## Finding the biaxial strain in the (001) plane that gives MnCd3Te4 (Pmm2) the band gap we want

So, for MnCd3Te4 (Pmm2): which biaxial strain in the (001) plane brings its band gap to 1.182 eV, to within 0.010 eV? We'll work it out with r2SCAN, using the unnamed code. Keep in mind that the choices are 0, +1.5, +3 and +4.5 %. We can't do a run at any other setting.

At +3 %, the result is 1.275 eV.
The value is above the target, but one run doesn't tell us which way to move. At +4.5 % we get 1.177 eV.
That's within the tolerance of the target, so we can stop here.
For the record, interpolation between the runs puts exactly 1.182 eV at about +4.42 %.